**Which of the crystals that contain aluminium has the wanted density**

There are 13 crystals that contain aluminium to choose from. We want one whose density is 12.467 g/cm³, within 0.300 g/cm³, and we calculate one candidate at a time with PBE in VASP. Each candidate comes with a known mean atomic mass, as listed here.

| candidate | mean atomic mass (u) |
|---|---|
| SrHfAl2O6 (P4/mmm) | 41.6 |
| AlGa7SbP7 (Cm) | 53.4 |
| SrAl2SnO6 (P-3m1) | 35.6 |
| Al6WO12 (R-3) | 28.3 |
| AlWBi (I4mm) | 139.9 |
| Al3CuPt (P-3m1) | 67.9 |
| Al2Ga (Immm) | 41.2 |
| AlW6 (Fmmm) | 161.4 |
| AlGa3Sb2P2 (Pmm2) | 67.7 |
| TiAl (P4/mmm) | 37.4 |
| Al8CoCuPt2 (Cmmm) | 60.7 |
| Al3Sb2N (P3m1) | 56.4 |
| Sc3AlN4 (Pm) | 27.2 |

In earlier results for crystals that contain aluminium, crystals with a higher mean atomic mass mostly show a higher density. The choice of candidate follows this trend.

First in line is AlGa3Sb2P2. The calculated density is 4.464 g/cm³.

Too low. To bring the value up, we move to a higher mean atomic mass. The next candidate is AlW6 with 161.4 u, and it gives 16.765 g/cm³.

A straight line through the last two results puts the target at a mean atomic mass of about 128.7 u. Of the crystals left, AlWBi comes nearest, with 139.9 u. It gives 12.270 g/cm³.

The result lies within the tolerance, so we have found the crystal we wanted after three runs.